## A wanted band gap for ZnTe (zinc blende): finding the right share of Zn replaced by Mg

Here it is shown how the share of Zn replaced by Mg can be found at which the band gap of ZnTe (zinc blende) equals 1.070 eV to within 0.060 eV. Each run is a calculation with PBE in VASP. It should be kept in mind that runs are possible at 0, 25, 50, 75 and 100 % and at no other settings.

The search is started at 75 %, where 1.800 eV is obtained. Since the value is too high and the right direction is not yet known, a second run is made at 50 %. This gives 1.477 eV. If a straight line is drawn through the last two results, the target is reached at about 18 %. The run is made at the nearest available setting, 25 %, and gives 1.237 eV. A straight line through the last two runs reaches the target at about 8 %. The nearest setting available is 0 %, where 1.073 eV is obtained. This is within the tolerance, so the search is complete.